The question addressed is which of 14 crystals of space group I-4 reaches a maximum zone-centre phonon frequency without LO shift of 732.1 cm⁻¹, within 20.0 cm⁻¹. The maximum zone-centre phonon frequency without LO shift is obtained candidate by candidate from MACE-MPA-0 calculations in MACE 0.3.16.

For each candidate, the volume per atom is available from earlier calculations. The values are as follows.

<table>
<tr><th>candidate</th><th>volume per atom (Å³)</th></tr>
<tr><td>AlGa4P5</td><td>20.9</td></tr>
<tr><td>Be2SiSnP4</td><td>18.3</td></tr>
<tr><td>LiCdPO4</td><td>13.8</td></tr>
<tr><td>Zn2GaPN4</td><td>10.9</td></tr>
<tr><td>RbLaAu4O8</td><td>15.1</td></tr>
<tr><td>KLaZrHfO6</td><td>14.0</td></tr>
<tr><td>BaMgZrHfO6</td><td>13.6</td></tr>
<tr><td>Al5SbP4</td><td>22.2</td></tr>
<tr><td>Al2CuAgS4</td><td>20.2</td></tr>
<tr><td>CdAgAuSiS4</td><td>22.7</td></tr>
<tr><td>MgZnSn2Sb4</td><td>33.8</td></tr>
<tr><td>CaCu2GeSe4</td><td>25.1</td></tr>
<tr><td>Zr2HfSnSe8</td><td>24.6</td></tr>
<tr><td>Li2GaInS4</td><td>22.0</td></tr>
</table>

The choice of candidates is guided by earlier results for crystals of space group I-4, in which a larger volume per atom mostly accompanies a lower maximum zone-centre phonon frequency without LO shift.

The first candidate is Zr2HfSnSe8, with a calculated maximum zone-centre phonon frequency without LO shift of 201.6 cm⁻¹.

The value is below the target. A smaller volume per atom is therefore sought, and Zn2GaPN4 (10.9 Å³) is calculated next, giving 829.9 cm⁻¹.

Drawing a straight line through the two most recent results, one expects the target at a volume per atom of roughly 13.0 Å³. Among those left, BaMgZrHfO6 (13.6 Å³) is nearest, and its result is 767.7 cm⁻¹.

The last two results, joined by a straight line, point to a volume per atom of about 15.1 Å³. Calculation for the nearest remaining candidate, RbLaAu4O8 with 15.1 Å³, returns 593.5 cm⁻¹.

As the result falls short of the target, the next candidate should have a smaller volume per atom. LiCdPO4, at 13.8 Å³, is chosen and yields 953.5 cm⁻¹.

Since the result is too high, the search moves to a larger volume per atom. The candidate KLaZrHfO6, whose volume per atom is 14.0 Å³, gives 737.6 cm⁻¹.

The search among the crystals is therefore complete, with this crystal meeting the target of 732.1 cm⁻¹.